Crystals of space group Pmm2: selection by effective electron mass

Among 14 crystals of space group Pmm2, one with an effective electron mass of 0.753 mₑ (tolerance 0.030 mₑ) is sought. Candidates are calculated one by one using PBEsol in VASP.

For each candidate, the minimum direct gap from earlier calculations is as follows.

```
candidate,minimum direct gap (eV)
Ba3SrSn4O12,1.187
Mg3ZnSeS3,2.526
Zr2GaAuO6,0.591
Zr2SnPbO6,1.729
SrCaHf2O6,3.867
Ca2HfSnO6,3.218
Al2Ga4AsP5,1.452
ZrHfSe2O2,0.653
Al2GaBP4,0.703
SrMgHfTiO6,2.742
Zn4TeSeS2,1.111
Ga3InAs2P2,0.576
KNaHf4Bi2O12,3.494
AlGaIn2As2P2,0.648
```

Guiding rule, from earlier results for crystals of space group Pmm2: the minimum direct gap and the effective electron mass mostly rise together, so a larger minimum direct gap points to a larger effective electron mass.

Run 1: KNaHf4Bi2O12, 0.517 mₑ. The result is too low. SrCaHf2O6, with a larger minimum direct gap (3.867 eV), follows and gives 0.736 mₑ. The search ends here with this crystal. Total: two runs.